Which of 10 crystals that contain lithium has an elastic constant C13 of 32.71 GPa, to within 0.80 GPa? To answer this, candidates are calculated one after another with PBEsol, using VASP. The table below records the formation energy of the candidates, taken from earlier calculations.

| candidate | formation energy (eV/atom) |
|---|---|
| LiTaO3 (R3c) | −2.79 |
| LiSiBSe4 (I-4) | −0.50 |
| LiTaSe2 (P6_3/mmc) | −1.05 |
| LiSbS2 (R-3m) | −0.70 |
| Li2AgN (P4/mmm) | −0.15 |
| Li2CuI3 (P-3m1) | −0.93 |
| LiAlS2 (P3m1) | −1.14 |
| LiSbSe2 (R-3m) | −0.65 |
| LiSbTe2 (R-3m) | −0.45 |
| Li3AgH4F8 (R-3m) | −2.08 |

Within crystals that contain lithium, earlier results suggest that the elastic constant C13 is mostly lower where the formation energy is higher. The candidates are chosen with this in mind. The search started from Li2AgN, for which the calculated elastic constant C13 is 20.12 GPa. Because the result is too low, a candidate with a lower formation energy followed, namely LiSbSe2 with −0.65 eV/atom. The calculated value is 25.22 GPa. A straight line through the last two results places the target at a formation energy of about −1.38 eV/atom. Of the remaining candidates, LiAlS2 comes nearest, at −1.14 eV/atom, and it gave 22.98 GPa. The result for LiAlS2 moved away from the target, contrary to the rule of thumb, which indicates that formation energy is not the only factor. The search continues. Since the value falls short of the target, the next candidate was chosen with a lower formation energy. This is Li3AgH4F8, at −2.08 eV/atom, and the result was 32.30 GPa. This identifies the crystal sought, and no further candidates need to be examined.